# Which biaxial strain in the (10-10) plane gives AlAgO2 (R-3m) the band gap we want?

At which biaxial strain in the (10-10) plane does the band gap of AlAgO2 (R-3m) reach 2.691 eV, within 0.010 eV? We answer this with B1WC calculations in VASP. The settings you can choose from are 0, +0.8, +1.6 and +2.4 %, and nothing in between can be run.

The first run, at 0 %, gives 2.883 eV.

Our first run sat at the end of the range of settings, and its value came out too high. Only settings on one side remain, so we try +1.6 % next, which gives 2.684 eV.

This lies within the tolerance of the target, so no further runs are needed.

For exactly 2.691 eV, interpolating between the runs gives a setting of about +1.544 %.